## Films with (001) faces: a search by ionisation energy

Here we have 9 films with (001) faces, and we look for one with an ionisation energy of 5.622 eV, within 0.100 eV. The ionisation energy is calculated for one candidate at a time with RPBE in SIESTA 5.4.2. Before these calculations, the crystal structures had been relaxed with a different method, PBE. The table below lists the band gap for each candidate, taken from earlier calculations.

```
candidate     crystal structure    film  band gap (eV)
CaSe(001)             rock salt  17.9 Å          2.415
MgTi2O5(001)               Cmcm   5.1 Å          2.704
HfO2(001)                P2_1/c  10.5 Å          4.357
Ag2CO3(001)              P2_1/m   5.0 Å          1.579
Sc2AlN3(001)             I4/mmm   6.5 Å          0.800
MoPbO4(001)              I4_1/a   9.2 Å          2.663
ScTaO4(001)                P2/c  10.3 Å          3.303
HfSiO4(001)              I4_1/a  10.5 Å          4.540
Ag2Te(001)               P2_1/c   7.7 Å          0.643
```

Here is a helpful pattern from earlier results: among films with (001) faces, the band gap and the ionisation energy mostly rise together. So we let the band gap guide our choice.

We start with MoPbO4(001). Its ionisation energy comes out as 6.894 eV. Since the result is too high, the next candidate should have a smaller band gap. We take Ag2CO3(001) (1.579 eV) and get 5.553 eV. This crystal meets the target of 5.622 eV, so no more candidates need to be checked. In total the search took two runs.